### Search among crystals that contain indium for a given formation energy

This entry records a search among 13 crystals that contain indium for one with a formation energy of -1.668 eV/atom, to within 0.040 eV/atom. Candidates are calculated one after another using r2SCAN in VASP 6.6.1. The following table gives the known mean atomic mass of each candidate.

| candidate | mean atomic mass (u) |
|---|---|
| In2AuSb3 (Imm2) | 131.98 |
| NaSrInHg (P4/nmm) | 106.50 |
| InBAsN (R3m) | 53.64 |
| In2Se2S (Cm) | 83.93 |
| Y2Sc2InN5 (R3m) | 45.26 |
| InTe (rock salt) | 121.21 |
| In2BSb2P (I-4m2) | 85.82 |
| Ca3In (Fm-3m) | 58.76 |
| YScIn2N4 (R-3m) | 52.44 |
| In7As3P4 (R3m) | 82.31 |
| AlInBiP (Pmm2) | 95.44 |
| In3Ru2Pb (Fmmm) | 125.63 |
| In4CdP4Se (R3m) | 77.46 |

Earlier results for crystals that contain indium show that those with a higher mean atomic mass mostly have a higher formation energy. This trend guides the choice of candidates here.

First, In7As3P4 was calculated, giving -0.374 eV/atom. As the value is too high, the search moved to a lower mean atomic mass, choosing Y2Sc2InN5 (45.26 u). The calculation gave -1.644 eV/atom. The result matches the target of -1.668 eV/atom, so this is the crystal that was looked for. The search took two runs.